### Search among crystals that contain mercury for a crystal with a given effective electron mass

The question is which of 13 crystals that contain mercury has an effective electron mass of 0.884 mₑ, within 0.020 mₑ. I calculate the effective electron mass for one candidate at a time with r2SCAN in VASP. Before starting, I collect the known band gap of each candidate from earlier calculations in a table.

| candidate | structure | band gap (eV) |
|---|---|---|
| Cd4HgTe4Se | P1 | 0.74 |
| NaAlHg2S4 | I-42m | 1.33 |
| Mg5Hg2Te6Se | Imm2 | 1.62 |
| HgPbS2 | P3m1 | 0.95 |
| K4ZnHgCl8 | Pm | 3.54 |
| Cd2HgTe2S | Imm2 | 0.47 |
| Ba2HgB2O6 | R-3m | 2.15 |
| Zn3CdHg2S6 | P1 | 1.34 |
| ZnCdHgSe3 | Cm | 0.56 |
| Cd5HgTe6 | P31m | 0.88 |
| Cs2Y2Hg2Se5S | Amm2 | 1.91 |
| HgSe | P3_121 | 1.26 |
| Mg2ZnCd2HgTe6 | C2 | 1.36 |

For crystals that contain mercury, earlier results show the band gap and the effective electron mass mostly rising together: a larger band gap, a larger effective electron mass. I choose the candidates with this in mind.

My first calculation is for Cd2HgTe2S. It gives 0.055 mₑ. With the result below the target, I go to a larger band gap and calculate Ba2HgB2O6 (2.15 eV). It gives 0.409 mₑ. Too low. The next candidate has a larger band gap: K4ZnHgCl8 (3.54 eV). The result is 0.892 mₑ. With this crystal the target is met, and I end the search after three runs.